Search among films with (11-20) faces for a given ionisation energy

Which of 10 films with (11-20) faces has an ionisation energy within 0.03 eV of 4.88 eV? Candidates are calculated one by one with PBE in Quantum ESPRESSO. Earlier calculations give the band gap for every candidate, as shown in the following table.

| candidate | crystal structure | film | band gap (eV) |
|---|---|---|---|
| MgCdTe2(11-20) | R3m | 4.6 Å | 2.36 |
| Al2SbP(11-20) | R3m | 12.4 Å | 0.65 |
| Al3Ga2As2P3(11-20) | R3m | 4.0 Å | 1.97 |
| CuCl(11-20) | wurtzite | 3.8 Å | 1.58 |
| Al5Ga3In2N10(11-20) | – | 8 Å, In at the surface | 1.26 |
| Al2Ga3Sb5(11-20) | R3m | 4.4 Å | 1.11 |
| Cu3AuSO(11-20) | R3m | 6.6 Å | 0.99 |
| YInN2(11-20) | R-3m | 3.4 Å | 0.40 |
| In3As2P(11-20) | P3m1 | 4.3 Å | 1.63 |
| MgSiO3(11-20) | R3c | 9.8 Å | 3.45 |

The choice is guided by earlier results for films with (11-20) faces: a higher ionisation energy is mostly found where the band gap is larger. The first calculation, for In3As2P(11-20), yields an ionisation energy of 5.21 eV. Since the value is above the target, a crystal with a smaller band gap is chosen next. This is Al5Ga3In2N10(11-20) (1.26 eV), which gives 5.17 eV. Above target. Next is Cu3AuSO(11-20), chosen for its smaller band gap (0.99 eV), with the result 5.18 eV. Against the trend, Cu3AuSO(11-20) moves the result away from the target. The search continues, with band gap treated as a guide rather than a rule. Since the value is above the target, a crystal with a smaller band gap is chosen next. This is Al2SbP(11-20) (0.65 eV), which gives 4.88 eV. The calculation for Al2SbP(11-20) gives 4.88 eV, which meets the target of 4.88 eV after four runs.